This part asks at which biaxial strain in the (001) plane the net spin moment per atom of Fe4Ni (Fmmm) comes to 1.957 μB, with a tolerance of 0.005 μB. To answer this, calculations were run with WC in SIESTA. For the relaxation of the crystal structures, PBEsol was used, a different method from the one behind these values. It should be kept in mind that runs are possible only at -2, -1, 0, +1 and +2 %.

The search starts at +1 %, where the result is 2.008 μB. This is higher than the target. To see which direction helps, a second run is made at +2 %, with a result of 2.046 μB. Following a straight line through the last two points, the target should be reached at about -0.3 %. At 0 %, the closest setting available, the result is 1.976 μB. The last two results suggest, using a straight line, that the target lies at about -0.5 %. The run at -1 %, the nearest available setting, gives 1.954 μB. This result is close enough to the target of 1.957 μB, and the search stops after four runs.